The aim is to find the biaxial strain in the (0001) plane that gives Al3B3As2N4 (P3m1) a volume per atom of 11.18 Å³, to within 0.02 Å³. We run calculations with rev-vdW-DF2 in VASP to find it. The runs are limited to -1.5, -1, -0.5 and 0 %.

At −0.5 %, the first run gives 11.24 Å³. The value so far is too high. We know that stretching a crystal usually gives it more volume. So the next run used −1.5 %. It gave 11.04 Å³. Fitting a straight line to the last two runs, we expect the target at about −0.80 %. We run at −1 %, as close as we can get. The result is 11.14 Å³. The search ends without a match. The target is 11.18 Å³. The results for −1 % and −0.5 % lie on either side of it, but neither is close enough. The best is −1 %, which gave 11.14 Å³. Linear interpolation puts the target at about −0.80 %.

The table below lists all runs in the order they were made.

```
strain (%),volume per atom (Å³)
-0.5,11.24
-1.5,11.04
-1,11.14
```